## How to pick, from crystals of space group Cmcm that contain oxygen, a crystal with a given effective electron mass

Our question is which of 8 crystals of space group Cmcm that contain oxygen has an effective electron mass of 0.356 mₑ, allowing a tolerance of 0.050 mₑ. We calculate the effective electron mass with PBE in CP2K 2026.2, one candidate after another. The structures used here were not relaxed with the same method but had been relaxed beforehand with r2SCAN.

For each candidate we also know the minimum direct gap from previous calculations. These values are collected in the following table.

<table>
<tr><th>candidate</th><th>minimum direct gap (eV)</th></tr>
<tr><td>WO3</td><td>1.501</td></tr>
<tr><td>K2TeOF4</td><td>4.834</td></tr>
<tr><td>K2SeOF4</td><td>5.221</td></tr>
<tr><td>BaSrZr2O6</td><td>3.498</td></tr>
<tr><td>BaZr2SnO6</td><td>2.624</td></tr>
<tr><td>BaCaZr2O6</td><td>3.551</td></tr>
<tr><td>CaHf2O5</td><td>4.943</td></tr>
<tr><td>BaZr2PbO6</td><td>3.256</td></tr>
</table>

We can let earlier results guide the search. Among crystals of space group Cmcm that contain oxygen, those with a larger minimum direct gap have mostly also shown a larger effective electron mass.

To get started, we calculate BaZr2SnO6 and obtain 0.625 mₑ. To bring the value down toward the target, we pick a crystal with a smaller minimum direct gap, namely WO3 with 1.501 eV. It yields 0.375 mₑ. This crystal therefore meets the target of 0.356 mₑ within the tolerance, and the search stops after two runs.